**Screening of crystals that contain oxygen by density of states near the Fermi level**

A density of states near the Fermi level of 0.123 states/eV per atom, within 0.030 states/eV per atom, was sought among 11 crystals that contain oxygen by calculating one candidate at a time with LDA in GPAW 26.7.0. The mean atomic mass of each candidate is already known and is listed below.

| candidate | structure | mean atomic mass (u) |
|---|---|---|
| Mn2NiAuO4 | Pmmm | 53.69 |
| CuO | wurtzite | 39.77 |
| Ba2TaBiO6 | P4/mmm | 76.06 |
| CuSnO2 | P4mm | 53.56 |
| SrVSeO2 | P4/mmm | 49.91 |
| HfTi2N2O | I4mm | 53.04 |
| NbO | Pm-3m | 54.45 |
| NbRuO4 | Cmmm | 43.00 |
| CoO | rock salt | 37.47 |
| AgWO3 | cubic perovskite | 67.94 |
| ZnCuO2 | P-4m2 | 40.23 |

For crystals that contain oxygen, earlier results indicate that the density of states near the Fermi level is mostly lower where the mean atomic mass is higher. This was taken into account when the candidates were chosen. For Mn2NiAuO4, the first candidate, the calculation gave 0.498 states/eV per atom. A crystal with a higher mean atomic mass was needed after this high value, and AgWO3, at 67.94 u, was calculated, giving 0.215 states/eV per atom. The two most recent results, joined by a straight line, point to a mean atomic mass of roughly 72.57 u. Ba2TaBiO6, with 76.06 u, is the nearest remaining candidate, and its calculation gave 0.108 states/eV per atom. Since the result corresponds to the target of 0.123 states/eV per atom, this crystal was taken as the one sought.